The question here is at which biaxial strain in the (001) plane the maximum atomic spin moment of SrVBi2 (I4/mmm) reaches 2.426 μB, within 0.004 μB. Calculations with PBEsol in the unnamed plane-wave code answer it. Since the calculations can only be done at -1.5, -1, -0.5 and 0 %, the question really comes down to which of these settings gets closest.

At 0 %, the starting point, the result is 2.512 μB. Starting at an extreme setting has a useful consequence here: the value was too high, so every remaining candidate lies on the same side. The next run used -0.5 % and returned 2.488 μB. If the value changed linearly, the target would be reached near -1.79 %. So the next run is at -1.5 %, the nearest setting available, giving 2.428 μB. That is close enough to 2.426 μB, so no further runs were needed.